The search covers 9 point defects in crystals that contain zirconium and looks for a maximum gap near the Fermi level of 1.076 eV ± 0.100 eV. Each candidate gets its own PBEsol calculation in GPAW.

Each candidate already has a calculated change in volume per atom. The values are these:

\begin{tabular}{lrrr}
\hline
candidate & crystal structure & defect & change in volume (\%) \\
\hline
Zr3HfS8 & Pm & Ta-doped, cell of 24 atoms & -1.811 \\
Zr3HfO8 & Pmm2 & Ti-doped, cell of 24 atoms & -0.514 \\
ZrO2 & Ccce & Y-doped, +2\% biaxial strain in the (110) plane, cell of 24 atoms & 0.845 \\
ZrSiC2 & R3m & Nb-doped, cell of 28 atoms & -1.174 \\
ZrHfSi2O8 & I-4m2 & Al-doped, cell of 36 atoms & 1.102 \\
ZrPtGe & half-Heusler & Co-doped, cell of 24 atoms & -1.692 \\
ZrCoBi & half-Heusler & Pb-doped, cell of 24 atoms & 0.093 \\
Zr3GeO8 & I-42m & Y-doped, cell of 24 atoms & 2.666 \\
ZrGePb2O6 & I4mm & 8.33\% N & 0.814 \\
\hline
\end{tabular}

Earlier results on point defects in crystals that contain zirconium guide the selection. Where the change in volume per atom is larger, the maximum gap near the Fermi level is mostly larger as well.

We start with Y-doped ZrO2. Its maximum gap near the Fermi level comes out as 4.107 eV. The result exceeds the target. We move to a smaller change in volume per atom and pick Ta-doped Zr3HfS8 (−1.811 %), which gives 0.737 eV. A straight line through the last two results puts the target at a change in volume per atom of about −1.544 %. Of the remaining candidates, Co-doped ZrPtGe comes closest (−1.692 %) and gives 1.112 eV. The value falls within the tolerance, which makes this the crystal the search looks for.